## A crystal with a given volume per atom among crystals that contain indium

Search over 11 crystals that contain indium for a volume per atom of 22.85 Å³ within 0.60 Å³. Method: r2SCAN in VASP 6.6.1, one candidate per run.

Known mean atomic mass of each candidate:

```
candidate          mean atomic mass (u)
InBi (P2/m)                      161.90
Ba2NbInO6 (Fm-3m)                 57.84
GaIn5As6 (P-4m2)                  91.11
Ga2In3Sb5 (C2)                   109.27
In3AsPN (Cm)                      77.39
AgInTe2 (P3m1)                   119.47
InAsS4 (I-4)                      53.00
InAuSe2 (I4/mcm)                 117.43
Al4In3As6N (R3m)                  65.42
Na3InO2 (Pmmm)                    35.96
In4CuAg (I422)                   105.12
```

Earlier results for crystals that contain indium show that those with a higher mean atomic mass mostly have a larger volume per atom. This guides the choice.

Start with GaIn5As6: 27.50 Å³. The result is too high. Al4In3As6N, with the lower mean atomic mass of 65.42 u, follows and gives 23.32 Å³. This crystal is therefore the answer, found after two runs.